This search looks for the strain along [100] under uniaxial stress that gives NbAlO4 (C2/m) a transverse strain of 0.8 %, allowing 0.1 %. All runs are done in SIESTA 5.4.2 with revPBE. Runs are possible only at the following settings: -2.4, -1.2, +1.2 and +2.4 %.

At +1.2 %, the first calculation yields -0.3 %. With the result too low, the search turns to the side indicated by physics: a crystal that is stretched in one direction usually shrinks across it. Accordingly, -1.2 % is run next and returns 0.3 %. The last two runs define a straight line that meets the target at about -3.2 %. At -2.4 %, the nearest setting available, the result is 0.7 %. That lies within the tolerance, so no further run is needed. Total: three runs.